This record follows a search for the pressure that brings the lattice parameter a of Ta2NbRu3 (P4/mmm) to 3.02 Å, within 0.01 Å. All runs used PBEsol in VASP 6.6.1. Calculations are available only at the following settings: 0, 5, 10 and 20 GPa.

We start at 0 GPa, which gives 3.04 Å. We know that pressure usually shortens the lattice parameters. With the value too high, the next run uses 10 GPa and gives 3.00 Å. From a linear estimate based on the last two runs, the target should lie at about 5.0 GPa. Running at 5 GPa, the closest available setting, gives 3.02 Å. Since this is within the tolerance, the search is complete.